From a set of 11 crystals of space group C2/c that contain oxygen, a crystal with a band gap of 3.9 eV, allowing a deviation of 0.1 eV, is to be found. Each candidate is calculated individually in SIESTA at the LDA level.

The volume per atom of each candidate, known from earlier calculations, is listed below.

| candidate | volume per atom (Å³) |
|---|---|
| Ta2O5 | 11.553 |
| YTaO4 | 11.738 |
| Mg3ZnO4 | 9.197 |
| Nb2O5 | 11.649 |
| NaMgBO3 | 9.617 |
| BiO2 | 13.994 |
| SbO2 | 12.390 |
| MgGeO3 | 10.690 |
| Ca2In2O5 | 13.198 |
| LiMgBO3 | 8.656 |
| V2O5 | 9.785 |

Candidates are selected using a trend found in earlier results for crystals of space group C2/c that contain oxygen: those with a larger volume per atom mostly have a smaller band gap.

The first candidate is Ta2O5, for which a band gap of 3.1 eV is obtained. The last result falls short of the target. A candidate with a smaller volume per atom is therefore calculated: MgGeO3 (10.690 Å³), which yields 2.5 eV. The result for MgGeO3 moved away from the target, contrary to the rule of thumb, which shows that the volume per atom is not the only factor. The search is continued. A smaller volume per atom is sought in the next candidate because the last result lies below the target. This leads to LiMgBO3, with 8.656 Å³, which gives 4.9 eV. Drawing a straight line through the last two points, the target should sit near a volume per atom of 9.504 Å³. NaMgBO3 is nearest among those left, with 9.617 Å³, and comes out at 3.9 eV. This crystal is therefore accepted as the one looked for, and the search is concluded.